# Looking through crystals of three elements for the target transverse speed of sound

We search 12 crystals of three elements for one with a transverse speed of sound of 5.3 km/s, give or take 0.1 km/s, running PET-OMat-S in UPET for one candidate at a time.

Earlier calculations supply the volume per atom of the candidates. They appear in the following table.

```
candidate         structure  volume per atom (Å³)
ZnHg2Te3                 C2                 31.77
GaCd3C                Pm-3m                 20.43
ScInN2                 P2/m                 12.29
CdPb2S3                Immm                 25.01
TiCoAs         half-Heusler                 14.70
ZrTiC2                P-3m1                 11.65
Ca2AuGe                Amm2                 25.15
BaTaO3     cubic perovskite                 14.06
CoPtB2               P2_1/m                  9.40
Fe2CoPd              I4/mmm                 12.69
TiMoSi2              Pmn2_1                 14.52
La4Bi3Sb              Pm-3m                 36.51
```

For crystals of three elements, earlier results link a larger volume per atom to a lower transverse speed of sound in most cases. That guides which candidate comes next. We begin the search at GaCd3C, which yields 1.2 km/s. Too low. We pick ZrTiC2 with a smaller volume per atom of 11.65 Å³ and obtain 5.3 km/s. That matches 5.3 km/s, and the search ends with this crystal after two runs.